## On the choice of share of Cr replaced by Al for a specified longitudinal speed of sound in Cr2CdS4 (spinel)

The question is at which share of Cr replaced by Al the longitudinal speed of sound of Cr2CdS4 (spinel) reaches 5.806 km/s, within 0.030 km/s. It is answered by calculations with r2SCAN+rVV10 in the unnamed plane-wave code. At settings other than 0, 25, 50, 75 and 100 %, no runs could be done.

A first run is made at 50 %. It gives 5.941 km/s.
As the value is too high and its dependence on the setting is not yet known, a second calculation is performed at 75 %. It yields 6.071 km/s.
By a linear estimate based on the last two runs, the target lies at about 24 %. The next run is therefore at 25 %, with the result 5.811 km/s.
The deviation from the target is now within the tolerance, and the search is concluded.

The runs described above are listed below in the order in which they were carried out.

| share replaced (%) | longitudinal speed of sound (km/s) |
|---|---|
| 50 | 5.941 |
| 75 | 6.071 |
| 25 | 5.811 |